There are 12 crystals of two elements to choose from. The aim is a maximum zone-centre phonon frequency without LO shift of 336 cm⁻¹, within 30 cm⁻¹. Candidates are calculated one after the other with rev-vdW-DF2 in VASP 6.6.1. The volume per atom of each candidate is known from earlier calculations. The values are listed below.

| candidate | volume per atom (Å³) |
|---|---|
| LiI (I4/mmm) | 31.4 |
| MgCl2 (CdI2 type) | 22.1 |
| PbCl2 (P6_3mc) | 30.3 |
| GaN (Fmm2) | 13.8 |
| MoSe2 (P6_3/mmc) | 20.5 |
| ZnTe (R-3m) | 28.1 |
| As4Se3 (R-3m) | 22.7 |
| BTe (P-3m1) | 21.0 |
| InAs (zinc blende) | 29.1 |
| MnCl2 (R-3m) | 22.4 |
| BSe (P-3m1) | 16.4 |
| WO2 (P6_3/mmc) | 11.6 |

The choice is guided by a trend. For crystals of two elements, those with a larger volume per atom mostly show a lower maximum zone-centre phonon frequency without LO shift.

The first candidate is WO2. Its maximum zone-centre phonon frequency without LO shift comes out as 709 cm⁻¹.

This is too high. The next candidate should have a larger volume per atom. We take MoSe2, with a volume per atom of 20.5 Å³. It gives 344 cm⁻¹.

This is the crystal we were looking for.